For GaBO3 (R-3c), I look for the biaxial strain in the (0001) plane at which the density comes to 4.854 g/cm³, within 0.010 g/cm³, using PBEsol in VASP 6.6.1. I can run the calculations at 0, +1, +2 and +3 % and at no other settings.

At +3 %, the first run comes out at 4.774 g/cm³.

So far the value comes out too low. I choose +1 % next because stretching a crystal usually lowers its density, and it gives 4.892 g/cm³.

Going by a straight line through the last two points, the target lies at about +1.6 %. So I take +2 %, the nearest setting, which gives 4.833 g/cm³.

Although 4.854 g/cm³ falls between the results for the neighbouring settings +1 % and +2 %, neither of them comes within the tolerance, so the search ends without a match. Of the two, +2 % comes closest with 4.833 g/cm³, and interpolating linearly between them puts the target near +1.6 %.

For reference, this table collects every run from the text above, in the order in which I ran them.

<table>
<tr><th>strain (%)</th><th>density (g/cm³)</th></tr>
<tr><td>3</td><td>4.774</td></tr>
<tr><td>1</td><td>4.892</td></tr>
<tr><td>2</td><td>4.833</td></tr>
</table>